We searched 11 crystals of space group Amm2 that contain iron for a density of 12.894 g/cm³ (tolerance 0.200 g/cm³), calculating one candidate after another with PBEsol in VASP 6.6.1. The table lists the known mean atomic mass of every candidate.

```
candidate,mean atomic mass (u)
Fe6Co2NiPt3,91.4
Mn5FeSn2,71.0
MnFe11Pd2Pt2,79.5
FeAuSe2,102.7
Li4Fe4As3P,42.2
Fe3CoNi4B4,42.0
TaMnFe,97.2
Fe6CoNi,56.6
Mn5FeGe2,59.5
MnFeCo3Pd3,75.9
Fe2Ni4PdPt,81.0
```

Going by earlier results for crystals of space group Amm2 that contain iron, candidates with a higher mean atomic mass should mostly have a higher density, so the choice is made on that basis.

1. Starting with Fe2Ni4PdPt, we obtain 11.311 g/cm³.
2. Below the target, hence a higher mean atomic mass: TaMnFe, with 97.2 u, gives 12.944 g/cm³.

This is the crystal sought, so the search ends here.